The task is to determine the biaxial strain in the (001) plane that brings the density of CrMoN2 (Pmm2) to 7.806 g/cm³ within 0.020 g/cm³. All runs use PET-OMat-S in UPET 0.3.1. Only the settings -1, 0, +1 and +2 % can be run.

A first calculation at 0 % returns 7.963 g/cm³.
Status: too high. Because stretching a crystal usually lowers its density, the search moves to +2 %, which yields 7.760 g/cm³.
With the target between the results at 0 % and +2 %, the intermediate setting +1 % is run next and gives 7.864 g/cm³.
The results for the adjacent settings +1 % and +2 % enclose 7.806 g/cm³, yet each lies outside the tolerance. The closest result belongs to +2 % and amounts to 7.760 g/cm³. Joining the two results by a straight line gives an estimate of about +1.6 % for the target.